Finding a crystal with a given minimum optical phonon frequency among crystals of space group P-3m1

The target is a minimum optical phonon frequency of 201.10 cm⁻¹ with a tolerance of 7.00 cm⁻¹, among 10 crystals of space group P-3m1. Calculations use LDA in SIESTA, one candidate at a time.

Earlier calculations give the volume per atom of each candidate:

| candidate | volume per atom (Å³) |
|---|---|
| WTeS | 20.354 |
| Al6Co2Ni | 14.339 |
| SiSn | 26.349 |
| GaAu2BiO4 | 14.102 |
| NbMoN2 | 10.085 |
| Pb2Bi2Se5 | 27.703 |
| TiMoN2 | 9.463 |
| ZrMoN2 | 10.731 |
| BaNa2S2 | 25.602 |
| HfMoN2 | 10.489 |

The choice follows a trend from earlier results for crystals of space group P-3m1: where the volume per atom is larger, the minimum optical phonon frequency is mostly lower.

The first calculation, for Al6Co2Ni, gives a minimum optical phonon frequency of 102.31 cm⁻¹. Since the value falls short of the target, we pick TiMoN2, with a smaller volume per atom of 9.463 Å³. Its result is 241.27 cm⁻¹. A straight line through the two latest results reaches the target at a volume per atom near 10.873 Å³. ZrMoN2 has the closest volume per atom of the remaining crystals, 10.731 Å³, and yields 182.09 cm⁻¹. The last two results, joined by a straight line, point to a volume per atom of roughly 10.324 Å³. Among those left, HfMoN2 is closest at 10.489 Å³, and its result is 159.77 cm⁻¹. HfMoN2 goes against the rule of thumb, since its result lies further from the target. The volume per atom alone does not decide the outcome. To raise the value, the next choice has a smaller volume per atom: NbMoN2, with 10.085 Å³, giving 202.98 cm⁻¹. That matches the target of 201.10 cm⁻¹, and the search among the crystals stops here.